## Finding the pressure at which Ba2Hf2Te3Se3 (P-6m2) reaches the wanted lattice parameter a

Goal: the pressure at which the lattice parameter a of Ba2Hf2Te3Se3 (P-6m2) reaches 7.381 Å, within 0.010 Å. Calculations with PBE in CP2K 2026.2 answer this. Runs are possible only at 0, 1, 2, 3 and 4 GPa.

Run 1 at 0 GPa gives 7.597 Å.

It is known that pressure usually shortens the lattice parameters. With the value too high, the next setting is 2 GPa, and it gives 7.455 Å.

A straight line through the last two runs reaches the target at about 3.0 GPa. The nearest available setting, 3 GPa, gives 7.399 Å.

The last step went the right way but not far enough, so the next run is at 4 GPa, further on. It gives 7.348 Å.

The target of 7.381 Å lies between the results for 3 GPa and 4 GPa, which are neighbouring settings, but neither result is within tolerance. The closest is 3 GPa, with 7.399 Å. A straight line between the two results reaches the target at about 3.4 GPa.